Among 11 crystals that contain aluminium, one is sought whose formation energy equals -0.548 eV/atom to within 0.040 eV/atom. Candidates are calculated in turn with SCAN, using VASP.

The following table gives the mean atomic mass of every candidate, which is available beforehand:

```
candidate            mean atomic mass (u)
AlPO4 (I-4)                          20.3
AlGa2SbAs2 (P3m1)                    73.0
AlGaInAs3 (P3m1)                     72.7
AlWSe4 (Cmmm)                        87.8
ZrHfAl4 (F-43m)                      62.9
AlPd (CsCl type)                     66.7
Al3NiIrRu (P3m1)                     72.2
AlAs (zinc blende)                   51.0
Ti2Al6Mo (C222)                      39.3
GaAl3N4 (R-3m)                       25.8
Sc3Al3Ga2Ru (P-62m)                  50.7
```

Among crystals that contain aluminium, a higher mean atomic mass has generally gone together with a higher formation energy in earlier results, and the search makes use of this. The first calculation concerns AlPO4, and the result is -2.956 eV/atom. Since the value is too low, AlWSe4 is calculated next, its mean atomic mass (87.8 u) being higher. The result is -0.304 eV/atom. As the result exceeds the target, the next candidate should have a lower mean atomic mass. AlGaInAs3, with 72.7 u, gives -0.408 eV/atom. On a linear estimate from the two most recent results, the target corresponds to a mean atomic mass near 52.4 u. The closest remaining candidate is AlAs, at 51.0 u. Its result is -0.603 eV/atom. A straight line through the last two results places the target at a mean atomic mass of about 57.1 u. Of the remaining candidates, ZrHfAl4 comes nearest (62.9 u), and it gives -0.527 eV/atom. The search thus ends with this crystal, whose value matches the target of -0.548 eV/atom within the tolerance.